**Target density of Ga2SeS2 (P-3m1) by varying the pressure**

Question: which pressure gives Ga2SeS2 (P-3m1) a density of 4.197 g/cm³, to within 0.010 g/cm³? Runs with GPAW at the PBE+D3(BJ) level settle it. No setting other than 0, 0.5, 1, 1.5 and 2 GPa can be run.

Starting at 0 GPa, we obtain 4.139 g/cm³. 1 GPa is run next, because the value is too low and pressure raises the density. It gives 4.247 g/cm³. A linear estimate from the last two runs puts the target at about 0.54 GPa, so we run the closest setting, 0.5 GPa, and get 4.197 g/cm³. The target, 4.197 g/cm³, is met within tolerance, and the search ends.